### Searching crystals of space group R-3m that contain nitrogen for a wanted density

Here it is shown how one of 13 crystals of space group R-3m that contain nitrogen can be found with a density within 0.20 g/cm³ of 9.86 g/cm³. Each calculation is made with r2SCAN in VASP 6.6.1 and covers a single candidate.

For all candidates, the mean atomic mass is known in advance. It is given in the table below.

| candidate | mean atomic mass (u) |
|---|---|
| GaBiN2 | 76.7 |
| Hf3NbN4 | 85.6 |
| CaZrN2 | 39.8 |
| NaSbN2 | 43.2 |
| ScAl2GeNO | 33.6 |
| Zr3Nb2N5 | 53.0 |
| Ti3Nb2N5 | 39.9 |
| Ti2Nb3N5 | 44.4 |
| HfTi3N4 | 47.3 |
| Zr2Mo2C3N | 53.0 |
| Sc2Al2InN5 | 32.9 |
| BaZrN2 | 64.1 |
| Y4InN5 | 54.0 |

In earlier results for crystals of space group R-3m that contain nitrogen, crystals with a higher mean atomic mass mostly showed a higher density. Candidates are therefore picked with this trend in mind.

The first candidate is Ti3Nb2N5, for which a density of 6.62 g/cm³ is obtained. This result is too low, so a crystal with a higher mean atomic mass is chosen next: BaZrN2, whose mean atomic mass is 64.1 u. It gives 6.69 g/cm³. The result lies below the target. For this reason Hf3NbN4 is taken next, as its mean atomic mass is higher (85.6 u). A value of 12.48 g/cm³ is obtained. A linear estimate from the last two results gives a mean atomic mass of about 75.9 u for the target. Among those left, GaBiN2 is nearest with 76.7 u. It gives 9.79 g/cm³. This crystal is therefore the one that was looked for, and the search is complete.